For LaFeAsO (P4/nmm), we vary the pressure and calculate the density with SCAN in VASP until it meets 7.245 g/cm³, within 0.040 g/cm³. Our setup supports runs at 0, 4, 8, 12 and 16 GPa only.

At 0 GPa, the first calculation yields 6.984 g/cm³. The value so far is too low. Since pressure raises the density, the search moves to 8 GPa, which gives 7.474 g/cm³.

A straight line through the two latest results meets the target near 4.3 GPa, so the next run uses 4 GPa and returns 7.244 g/cm³. This value falls within the tolerance, and the search concludes.

The table below lists all runs described above in the order in which they were made.

\begin{tabular}{lr}
\hline
pressure (GPa) & density (g/cm³) \\
\hline
0 & 6.984 \\
8 & 7.474 \\
4 & 7.244 \\
\hline
\end{tabular}